A Young's modulus to order: picking from crystals of space group I4mm

One by one, 11 crystals of space group I4mm can be calculated with PET-MAD-S 1.6 in UPET 0.3.1. The question is which of them has a Young's modulus of 179.25 GPa, within 10.00 GPa.

Earlier calculations supply one number per candidate, the mean nearest-neighbour distance:

| candidate | mean nearest-neighbour distance (Å) |
|---|---|
| ScIrSi3 | 2.44 |
| HfTi2CN2 | 2.12 |
| Cs2TeICl5 | 2.88 |
| Zn2InCd3Pt2 | 2.80 |
| Ti3Cu4W | 2.58 |
| Na4Ag4Te2SeS | 2.86 |
| LaScInN3 | 2.22 |
| BaSr2Sc2S6 | 2.61 |
| In4BiP3 | 2.72 |
| TaNbWC3 | 2.18 |
| Zr2Nb3C2N3 | 2.22 |

A pattern from earlier results for crystals of space group I4mm helps here: those whose mean nearest-neighbour distance is larger mostly have a Young's modulus that is lower. First up is In4BiP3, which gives 36.33 GPa. The value is below the target, so the next choice is ScIrSi3, with a smaller mean nearest-neighbour distance of 2.44 Å, and it gives 99.61 GPa. The result lies below the target. We move to a crystal with a smaller mean nearest-neighbour distance, LaScInN3 (2.22 Å), and get 176.08 GPa. The value lies within the tolerance, which makes this crystal the answer to the search.